Which value of the biaxial strain in the (001) plane brings YSc2In2N5 (Imm2) to the wanted volume per atom

The question was what biaxial strain in the (001) plane brings the volume per atom of YSc2In2N5 (Imm2) to 12.33 Å³, give or take 0.02 Å³. I searched for the answer with PET-MAD-S 1.6 in UPET. The settings available to me are -0.8, 0, +0.8 and +1.6 %, and nothing in between.

I began with 0 %, which gave 12.47 Å³. The last result was too high, and since stretching a crystal usually gives it more volume, -0.8 % was the sensible next setting. That run gave 12.33 Å³. This is close enough to 12.33 Å³, and the search ended with that run.